**TiTaAl6 (P4/mmm): solving for the biaxial strain in the (001) plane that yields a given mean nearest-neighbour distance**

We want to find the biaxial strain in the (001) plane at which TiTaAl6 (P4/mmm) has a mean nearest-neighbour distance of 2.7324 Å, give or take 0.0030 Å. The runs use PET-MAD-S 1.6 in UPET. The settings available for a run are -1, -0.5, 0, +0.5 and +1 %, and nothing in between.

Our first setting is 0 %, which gives 2.7063 Å.

We know that stretching a crystal usually moves its atoms apart. With the current value too low, the workflow steps to +1 % and obtains 2.7335 Å.

The result falls within the tolerance, which completes the search.

Interpolated between runs, the setting for exactly 2.7324 Å comes to about +0.960 %.